Matching a target Fermi velocity within crystals that contain tin

Using vdW-DF-cx in SIESTA 5.4.2, I calculate the Fermi velocity of 16 crystals that contain tin one at a time until one reaches 11.5 ×10⁵ m/s within 0.3 ×10⁵ m/s.

The mean atomic mass of all candidates is known beforehand. It is given in the following table.

```
candidate              mean atomic mass (u)
HgSnS2 (P4mm)                         95.86
AuPdSn2 (P-3m1)                      135.20
TiCo2Sn (Heusler)                     71.11
NbGe2Sn (P-4m2)                       89.22
Cu2AgSn (P3m1)                        88.42
InAuSn2 (P-3m1)                      137.30
AgAuSn2 (P-3m1)                      135.56
ZnSnN2 (P-6m2)                        53.03
ZnSnS2 (P4mm)                         62.05
CuSn (NiAs type)                      91.13
GaSnTe2 (P4/mmm)                     110.91
LiSnBi (half-Heusler)                111.54
InSnTe2 (P4/mmm)                     122.18
LiNi2Sn (Heusler)                     60.76
CdSnS2 (P4mm)                         73.81
Ag2AuSn (P3m1)                       132.85
```

For crystals that contain tin, earlier results link a higher mean atomic mass to a higher Fermi velocity in most cases. I pick candidates with this in mind.

The search begins with ZnSnN2. Its Fermi velocity is 2.7 ×10⁵ m/s. Too low, so I move to a higher mean atomic mass and pick Ag2AuSn (132.85 u). The result is 11.6 ×10⁵ m/s. With this crystal the search is complete after two runs.